## Determination of the pressure that yields a target lattice parameter a in Ge2TeS (Cm)

At which pressure does the lattice parameter a of Ge2TeS (Cm) attain 7.18 Å, within a tolerance of 0.04 Å? This question is addressed by PET-MAD-S 1.6 calculations in UPET. Calculations could be carried out only at 0, 2, 4, 6 and 8 GPa.

A first calculation is made at 8 GPa, giving 6.91 Å. The current value is too low. As pressure usually shortens the lattice parameters, the appropriate next setting is 4 GPa, for which the calculation returned 7.16 Å. The value thus meets the target of 7.18 Å within the stated tolerance, and the search ends here after two runs.